Sought is a crystal among 11 crystals of space group R-3m that contain platinum whose elastic constant C11 is 318.57 GPa (within 9.00 GPa). Candidates are calculated one after the other with SevenNet-0, using SevenNet. Values of mean nearest-neighbour distance, known for each candidate from previous calculations, are summarised in the following table.

| candidate | mean nearest-neighbour distance (Å) |
|---|---|
| Ba2Pt3O8 | 2.1382 |
| CoPtRu2Si8 | 2.3594 |
| Fe2Co3Pt3 | 2.4948 |
| MgPtO2 | 1.9716 |
| CuPtO2 | 1.9485 |
| Fe2NiPt | 2.5503 |
| FeNi2Pt | 2.5403 |
| Al4Ni2PtRu | 2.5332 |
| Al4AgPtRu2 | 2.5951 |
| CoNiPt4Ru2 | 2.6211 |
| Sr2Pt3O8 | 2.1139 |

The candidates were chosen with the help of a trend seen in earlier results for crystals of space group R-3m that contain platinum: where the mean nearest-neighbour distance is larger, the elastic constant C11 is mostly higher as well. CoNiPt4Ru2 is calculated first, and its elastic constant C11 comes out as 356.31 GPa. The value lies above the target, and a candidate with a smaller mean nearest-neighbour distance is taken: Fe2Co3Pt3 (2.4948 Å), which gives 317.29 GPa. The search is complete at this point. The crystal sought is this one, found after two runs.